At which biaxial strain in the (10-10) plane does Cu3TeS3Cl (R3m) reach a minimum direct gap of 0.899 eV, within 0.009 eV? This is determined by calculations with PW91 in GPAW 26.7.0. Structure relaxation was carried out with PBE prior to the calculations reported here. Runs exist for -2.4, -1.6, -0.8 and 0 % only. Other settings are not covered.

The search starts at −2.4 %, which gives 0.774 eV. The search started at an end of the setting range. That run gave a value below the target, so the remaining candidates all lie on one side of it. −1.6 % is next and gives 0.843 eV. From the last two points, a straight line predicts the target at about −0.95 %. Running at −0.8 %, the nearest available value, gives 0.901 eV. The result matches 0.899 eV within the tolerance. The search ends after three runs.